For TiSiO4 (Cmmm), the question is which biaxial strain in the (001) plane gives a maximum zone-centre phonon frequency without LO shift of 812.26 cm⁻¹, with a tolerance of 2.00 cm⁻¹. The runs use PET-OMat-S in UPET. Calculations are available only at -1, -0.5, 0, +0.5 and +1 %.

The calculation at -0.5 %, the first in the series, gives 838.82 cm⁻¹. As the value exceeds the target and the direction is not yet known, the next run is at +0.5 %. It gives 821.12 cm⁻¹. By a linear estimate from the last two runs, the target lies at about +1.00 %. The closest setting that can be used is +1 %, and it gives 812.28 cm⁻¹. Since the value is now within the tolerance, no further runs are needed. The search took three runs in all.